At what pressure would the lattice parameter a of GeSn2Pb3 (P3m1) reach 4.46 Å, within 0.01 Å? Calculations with r2SCAN in VASP were used to find out. Only a fixed set of settings was available for the simulations: 0, 2, 4 and 6 GPa.

The search began at 0 GPa, which gave 4.65 Å. With the current value too high, the search drew on a basic fact: pressure usually shortens the lattice parameters. Following it, the next run was made at 4 GPa and gave 4.52 Å. According to a linear estimate from the last two points, the target lay at about 5.8 GPa. The run at 6 GPa, the nearest setting, gave 4.46 Å. This matched 4.46 Å closely enough, and the search was complete.

The table below lists every run described above, in the order in which it was made.

```
pressure (GPa)  a (Å)
0                4.65
4                4.52
6                4.46
```